# A screen of crystals that contain germanium by mean nearest-neighbour distance

The aim is to find, among 14 crystals that contain germanium, a crystal whose mean nearest-neighbour distance is 2.4861 Å to within 0.0300 Å. Candidates were calculated one after another using revPBE in VASP 6.6.1. Each candidate is listed below together with its known mean atomic mass.

| candidate | mean atomic mass (u) |
|---|---|
| SiGe (P-3m1) | 50 |
| Si6GeC (Pm) | 32 |
| GeSnO4 (P2_1/c) | 43 |
| GePb2SeS2 (P3m1) | 105 |
| Ge5C3 (P-43m) | 50 |
| RuGe (CsCl type) | 87 |
| Sr2HfGeO6 (Fm-3m) | 52 |
| Sr2OsGeO6 (Fm-3m) | 53 |
| Si5Ge (Imm2) | 36 |
| Si2Ge3Sn (I-4m2) | 65 |
| Ca2MgGe2Pb (P-4m2) | 76 |
| Sr2TiGeO6 (Fm-3m) | 39 |
| Si2Ge3Sn (C222) | 65 |
| Si3Ge (P2/m) | 39 |

For crystals that contain germanium, earlier results indicate that the mean nearest-neighbour distance is mostly larger where the mean atomic mass is higher. The choice of candidates follows this tendency. The value obtained for Ca2MgGe2Pb, the starting candidate, is 3.0661 Å. The next candidate is Si5Ge, selected for its lower mean atomic mass of 36 u, since the previous value was too high. Its result is 2.3844 Å. Linear estimate from the last two points: target at a mean atomic mass of about 42 u. Closest remaining candidate: GeSnO4, at 43 u. Result: 1.9516 Å. The result for GeSnO4 does not follow the expected trend and moves away from the target. The mean atomic mass is therefore only a partial guide, and further candidates are considered. As the result falls short of the target, the search moves to a higher mean atomic mass. The next candidate, Si2Ge3Sn (I-4m2) (65 u), yields 2.5025 Å. This crystal meets the target within the tolerance and is the one sought.